At which biaxial strain in the (0001) plane does the band gap of GaInSe2 (P-3m1) reach 1.6 eV, within 0.1 eV? We answer this with HSEsol calculations in VASP. The crystal structures were relaxed beforehand with PBE+D3(BJ). Runs can be performed at -2.4, -1.2, 0 and +1.2 %, but not at any intermediate setting.

At 0 %, the first result is 1.1 eV. Too low so far. To see which way to move, we add a run at -1.2 %, giving 1.4 eV.

Fitting a straight line to the last two runs gives about -2.0 %. Running at -2.4 %, the nearest setting, yields 1.6 eV. This lies within the tolerance, which completes the search.